Calculations with PET-OMat-S in UPET tell us at which share of Ge replaced by Sn the mean nearest-neighbour distance of Si3Ge (R3m) equals 2.4159 Å within 0.0040 Å. The available runs use 0, 33.3, 66.7 and 100 %, and nothing lies in between.

A first run at 100 % returns 2.4272 Å. The search starts at the end of the available range, but the value there is too high. As a result, every remaining candidate lies on one side, and 33.3 % comes next. It yields 2.3922 Å.

From a straight line through the last two points, the target lies at about 78 %. The nearest setting, 66.7 %, gives 2.4092 Å. Since 2.4159 Å falls between the results of the adjacent settings 66.7 % and 100 %, and both lie outside the tolerance, no setting succeeds. The nearest is 66.7 % with 2.4092 Å. A linear estimate puts the target at roughly 79 %.